At which shear strain between [001] and [100] does the maximum zone-centre phonon frequency without LO shift of BN (Fmm2) come to 1419.2 cm⁻¹, within 2.0 cm⁻¹? We determine this with LDA in CP2K 2026.2. Calculations are possible at 0, +2.25, +4.5 and +6.75 % and at no intermediate or further settings.

The first run, at +6.75 %, gives 1430.8 cm⁻¹. A first result above the target at the outermost setting leaves only one direction open. The search therefore turns to +2.25 % and finds 1407.4 cm⁻¹. Drawing a straight line through the last two results, we expect the target at about +4.5 %. The nearest setting, +4.5 %, yields 1419.3 cm⁻¹. The value falls within the tolerance, and the search concludes here.